# Memo: strain along [1-100] under uniaxial stress needed to reach a target density for WO3 (P6/mmm)

To find the strain along [1-100] under uniaxial stress that brings the density of WO3 (P6/mmm) to 6.393 g/cm³ (within 0.007 g/cm³), a series of PET-OMAD-S calculations was run in UPET 0.3.1. Runs are available only at 0, +1, +2 and +3 %.

Starting at +1 % yields 6.348 g/cm³. So far the value is too low, and stretching a crystal usually lowers its density. On that basis 0 % is next. Outcome: 6.395 g/cm³. This lies within tolerance of the target of 6.393 g/cm³, and the search ends after two runs. An exact value of 6.393 g/cm³ would correspond to roughly +0.04 %, interpolated between runs.